To identify a crystal with a formation energy of 0.148 eV/atom (tolerance 0.030 eV/atom) among 11 crystals of space group Imm2 that contain carbon, candidates were calculated sequentially with MACE-MPA-0 in MACE. Values of volume per atom for each candidate, from earlier calculations, are listed below.

```
candidate  volume per atom (Å³)
CrMo2CN2                  9.807
W3MoC4                   10.253
Hf2TaC                   16.543
Si8GeC                   18.354
Nb2CN                    11.344
CrW2CN2                   9.634
Si9C                     18.199
Si4Ge4SnC                20.400
Si2Ge2PbC                21.686
TaSi4C5                  11.303
TiTaWC3                  10.563
```

Earlier results for crystals of space group Imm2 that contain carbon show that those with a larger volume per atom mostly have a higher formation energy. This guides the choice of candidates. The first candidate is Hf2TaC. Its formation energy comes out as -0.148 eV/atom. Since the value is below the target, Si2Ge2PbC is chosen next for its larger volume per atom of 21.686 Å³. It yields 0.405 eV/atom. Fitting a straight line to the last two points, the target corresponds to a volume per atom near 19.296 Å³. Si8GeC, at 18.354 Å³, is the nearest candidate left and yields 0.165 eV/atom. This is the required crystal. The search is complete after three runs.